### Dependence of the in-plane stress of YB2 (P6/mmm) on biaxial strain in the (10-10) plane

The target is an in-plane stress of 2.896 GPa for YB2 (P6/mmm), within 0.600 GPa. The corresponding biaxial strain in the (10-10) plane is located by a sequence of r2SCAN calculations in the unnamed plane-wave code. The available runs are restricted to -1.5, -0.75, +0.75 and +1.5 %, and no intermediate settings can be computed.

The first run, at -1.5 %, gives -6.632 GPa. The current value is too low. It is known that more stretching needs more tensile stress. The search therefore moves to +0.75 %, which yields 3.046 GPa.

This value meets the target of 2.896 GPa within the tolerance, and no further run is needed. If the runs are interpolated, exactly 2.896 GPa is reached at roughly +0.715 %.